Which share of S replaced by Te gives GaCuS2 (I-42d) a volume per atom of 23.86 Å³ within 0.50 Å³? Runs with r2SCAN in the unnamed plane-wave code answer this. Of all settings, only 0, 25, 50, 75 and 100 % can be used for runs.

At 75 %: 24.91 Å³. Too high. One run does not show which way to go, so a second run at 100 %: 27.33 Å³. The step went the wrong way. Reversing to 50 % gives 22.61 Å³. Between 50 % and 75 % the result passes 23.86 Å³, but neither setting is close enough. Best available: 75 %, 24.91 Å³. Estimated crossing by linear interpolation: about 64 %.

Each run above, listed in sequence:

```
share replaced (%)  volume per atom (Å³)
75                                 24.91
100                                27.33
50                                 22.61
```